Here's a search through 10 crystals that contain iron for a minimum direct gap of 1.47 eV (tolerance 0.02 eV). Each minimum direct gap is an LDA calculation in VASP 6.6.1, done one candidate at a time.

For each candidate, the volume per atom is already available from earlier calculations:

```
candidate,volume per atom (Å³)
FeRuS4 (P2/m),13.85
FeRuSe4 (P2/m),16.69
FeAs2 (Pnnm),14.45
Ba2FeI6 (Fm-3m),32.42
FeAsS (P2_1/c),13.65
CaMgFeH6 (F-43m),7.88
CeFe4P12 (Im-3),13.30
Fe3RuC4 (R3),8.58
Sr2FeI6 (Fm-3m),31.56
FeSe2 (Pnnm),15.60
```

The earlier results for crystals that contain iron point to a trend: a larger volume per atom mostly goes along with a smaller minimum direct gap. That's what guides the choice here. The first calculation is for Sr2FeI6. It gives 0.39 eV. Too low. Moving to a smaller volume per atom, the next candidate is CaMgFeH6 (7.88 Å³), which gives 1.48 eV. This one meets the target of 1.47 eV, so the search ends here after two runs.